A crystal with the wanted electron affinity among single layers

Question: which of 8 single layers has an electron affinity of 3.847 eV, within 0.050 eV? The electron affinity is calculated for one candidate at a time, with PBE in Quantum ESPRESSO. All calculations start from structures relaxed with r2SCAN. Each candidate already has a calculated band gap. These are:

| candidate | band gap (eV) |
|---|---|
| GaInTe2 | 1.5 |
| InTe | 1.5 |
| HfS2 | 1.4 |
| Ga3In3Te2Se4 | 1.4 |
| SnSeS | 1.0 |
| ZrSeS | 0.8 |
| Ga2InTe3 | 1.5 |
| GaIn5Te6 | 1.4 |

For single layers, earlier results link a larger band gap with a smaller electron affinity in most cases. Candidates are picked with this in mind.

Starting with Ga3In3Te2Se4, the electron affinity comes out at 4.094 eV.

To bring the value down, GaInTe2 is chosen (band gap 1.5 eV, larger). Result: 3.853 eV.

This is the crystal that was looked for, so the search stops here.